Among 12 crystals of space group I-4m2 that contain nitrogen, we look for an elastic constant C12 of 79.7 GPa, within 6.0 GPa. Calculations with MACE-MPA-0 in MACE handle one candidate at a time.

Each candidate's mean nearest-neighbour distance is already known from past calculations. The table gathers them in one place.

| candidate | mean nearest-neighbour distance (Å) |
|---|---|
| TiMnN | 2.0168 |
| Cs2INO8 | 1.8661 |
| MnMoN | 2.0423 |
| Ti2Mo2CN | 2.0548 |
| Ta2Mo2CN | 2.0710 |
| Hf2Ti2CN | 2.1449 |
| AlB2PN2 | 1.7523 |
| TiMoN | 2.0921 |
| Sc5Al2N7 | 2.0330 |
| NbMnN | 2.0920 |
| AlIn2N3 | 2.0537 |
| Hf4CN | 2.2196 |

Past calculations on crystals of space group I-4m2 that contain nitrogen point to a trend. A larger mean nearest-neighbour distance mostly comes with a higher elastic constant C12. This guides the choice of candidates. First up is MnMoN, with a result of 116.0 GPa. That is too high, so the next candidate should have a smaller mean nearest-neighbour distance. The choice is TiMnN, whose mean nearest-neighbour distance is 2.0168 Å. It gives 82.8 GPa. That makes this crystal the answer. It took two runs to find it.